### A wanted mean nearest-neighbour distance for Nb2AlCu (Pmmm), reached by changing the biaxial strain in the (001) plane

This search looks for the biaxial strain in the (001) plane that gives Nb2AlCu (Pmmm) a mean nearest-neighbour distance of 2.7551 Å, within 0.0030 Å. All runs use PET-MAD-S 1.6 in UPET. The available settings are -1, 0, +1 and +2 %. No others can be run.

The first run is at 0 %. It gives 2.7353 Å.

The value lies below the target. A second run at −1 % should show the direction. It gives 2.7565 Å.

This is within the tolerance. The search ends here.